## Candidate search for a specified effective hole mass among crystals of three elements

This search looked for a crystal among 10 crystals of three elements whose effective hole mass was 2.50 mₑ to within 0.09 mₑ. Each candidate was calculated separately with PBEsol in SIESTA. These calculations started from structures that had already been relaxed with r2SCAN. Earlier calculations had already given band gap for every candidate. These values are listed below.

| candidate | band gap (eV) |
|---|---|
| Ga8As5P3 (P2) | 1.040 |
| HfSnO4 (I4_1/a) | 3.080 |
| Hf2N2O (C2/m) | 1.920 |
| SrCO3 (R-3c) | 4.648 |
| ZrHfO4 (Pmmm) | 3.369 |
| Zn4HgTe5 (R3m) | 0.504 |
| Nb8Ag2O21 (C2/m) | 1.725 |
| ZrTiO4 (P2/c) | 2.991 |
| Ga2HgS4 (I-4) | 1.767 |
| LiGaO2 (Pna2_1) | 3.274 |

The choice was guided by earlier results for crystals of three elements: in most of them, a larger band gap came with a larger effective hole mass.

The search began with Ga8As5P3, whose effective hole mass came out as 0.13 mₑ. The value was too low. The search moved to a larger band gap with SrCO3 (4.648 eV), which gave 2.47 mₑ. This crystal was accepted as the one sought, which ended the search.